Among 12 crystals that contain tantalum, we look for one whose formation energy is −3.31 eV/atom, give or take 0.10 eV/atom, using PBEsol in the unnamed code to calculate one candidate after another.

The table shows the volume per atom for every candidate, taken from earlier calculations.

| candidate | structure | volume per atom (Å³) |
|---|---|---|
| LuTaO4 | P2/c | 11.7 |
| Sr3TaNb2O9 | P-3m1 | 13.0 |
| HfTaSi2 | Pmmm | 16.2 |
| TaNbC2 | Cm | 11.0 |
| Ta2IrW | Heusler | 16.1 |
| Ta4W5 | P-3m1 | 16.4 |
| Ba2TaGaO6 | P4/mmm | 13.1 |
| Ta2VN3 | R32 | 9.9 |
| SrCaTa2O6 | I-42m | 12.6 |
| TaCuW2 | F-43m | 15.3 |
| TaCu2W | Heusler | 14.0 |
| Ta2Ag | CdI2 type | 17.5 |

Among crystals that contain tantalum, a larger volume per atom has mostly gone with a higher formation energy in earlier results, and the search uses this to pick candidates. Calculated first, Ta2Ag yields a formation energy of 0.37 eV/atom. The result lies above the target. We move to a crystal with a smaller volume per atom, LuTaO4 (11.7 Å³), and get −3.29 eV/atom. This crystal meets the target, and the search stops here.